### Tuning the in-plane stress of FeCO3 (R-3c) by biaxial strain in the (0001) plane

The biaxial strain in the (0001) plane is sought at which the in-plane stress of FeCO3 (R-3c) comes to -2.10 GPa, to within 0.40 GPa. Runs use PBEsol with VASP. The entries for this crystal cover -1.6, -0.8, +0.8 and +1.6 % and no other settings.

At -1.6 %, the starting point, the result is -4.00 GPa. The last result is too low. As more stretching needs more tensile stress, the next candidate is +0.8 %, whose run gives 1.95 GPa. A straight line through the last two runs reaches the target at about -0.83 %. The nearest available setting, -0.8 %, gives -1.98 GPa. The result lies within the tolerance, and the search stops here.